Pressure needed for a chosen maximum zone-centre phonon frequency without LO shift in CdAg (CsCl type)

The maximum zone-centre phonon frequency without LO shift of CdAg (CsCl type) should come to 144 cm⁻¹, give or take 1 cm⁻¹. We vary the pressure and compute the maximum zone-centre phonon frequency without LO shift with PBEsol in the unnamed code. The available settings are 0, 1.5, 3 and 6 GPa. No other settings can be run.

Starting at 0 GPa yields 138 cm⁻¹. After a first run at the end of the range that came out too low, only one direction is left. 1.5 GPa gives 144 cm⁻¹. The value is close enough. The search ends after two runs.